For GaP (wurtzite), the aim is to find the share of Ga replaced by Cd at which the maximum gap near the Fermi level comes to 1.213 eV, within 0.030 eV, using PBEsol calculations in VASP. Within this work, runs are possible at 0, 5.56, 12.5 and 25 % and at no other settings.

Starting at 12.5 %, the calculation gives 1.075 eV.

One run does not reveal in which direction a higher value lies, so a second run is made at 25 %. The result is 0.689 eV.

Linear estimation from the last two runs gives about 8.0 %. Of the available settings, 5.56 % lies nearest, and it yields 1.219 eV.

The tolerance is satisfied at this point, which concludes the search.

For reference, every run discussed in this section is collected in the following table in chronological order.

```
share replaced (%)  max. gap near the Fermi level (eV)
12.5                                             1.075
25                                               0.689
5.56                                             1.219
```